Picking, from crystals of four elements, a crystal with a chosen effective electron mass

Suppose an effective electron mass of 0.268 mₑ is required, within 0.040 mₑ. Which of 12 crystals of four elements provides it? We calculate candidates one at a time, using GPAW 26.7.0 with TASK. These values were computed on structures relaxed beforehand with r2SCAN.

For each candidate, the minimum direct gap from earlier calculations is listed here.

```json
[
  {"candidate": "TiGeSn2O8", "structure": "Cmm2", "minimum direct gap (eV)": 3.02},
  {"candidate": "Mg2HfGeO6", "structure": "R3", "minimum direct gap (eV)": 6.11},
  {"candidate": "MgWPb2O6", "structure": "Fm-3m", "minimum direct gap (eV)": 3.49},
  {"candidate": "CsYHgSe3", "structure": "Cmcm", "minimum direct gap (eV)": 2.56},
  {"candidate": "Cs2AgBiBr6", "structure": "Fm-3m", "minimum direct gap (eV)": 3.28},
  {"candidate": "ZnCdSeS", "structure": "P3m1", "minimum direct gap (eV)": 2.29},
  {"candidate": "Hf2SiSnO8", "structure": "I-4m2", "minimum direct gap (eV)": 5.23},
  {"candidate": "Zn2GeSnO6", "structure": "R3", "minimum direct gap (eV)": 2.89},
  {"candidate": "LiMg2InS4", "structure": "I-42m", "minimum direct gap (eV)": 4.35},
  {"candidate": "GaCuSiSe4", "structure": "I-4", "minimum direct gap (eV)": 2.42},
  {"candidate": "Cs2NaYF6", "structure": "Fm-3m", "minimum direct gap (eV)": 10.22},
  {"candidate": "Ga2CdSnAs4", "structure": "I-42m", "minimum direct gap (eV)": 0.71}
]
```

Here we rely on earlier results for crystals of four elements, in which a larger minimum direct gap mostly goes together with a larger effective electron mass.

Starting with Mg2HfGeO6, the calculation gives an effective electron mass of 0.892 mₑ.

To bring the result down, the search picks a crystal with a smaller minimum direct gap: LiMg2InS4 (4.35 eV). It gives 0.537 mₑ.

Drawing a straight line through the last two points suggests a minimum direct gap of roughly 3.02 eV. We take TiGeSn2O8, with 3.02 eV, and obtain 1.175 mₑ.

For TiGeSn2O8, the outcome runs against the tendency, so minimum direct gap does not account for everything. The search goes on. To bring the value down, Ga2CdSnAs4 is calculated (minimum direct gap 0.71 eV, smaller): 0.047 mₑ.

A straight line through the last two results puts the target at a minimum direct gap of about 1.16 eV. Of the remaining candidates, ZnCdSeS (2.29 eV) comes nearest and gives 0.196 mₑ.

From a linear estimate, the target corresponds to a minimum direct gap near 3.05 eV. The closest remaining crystal is Zn2GeSnO6, at 2.89 eV, and its result is 0.263 mₑ.

That result matches the target of 0.268 mₑ, and the search stops after six runs.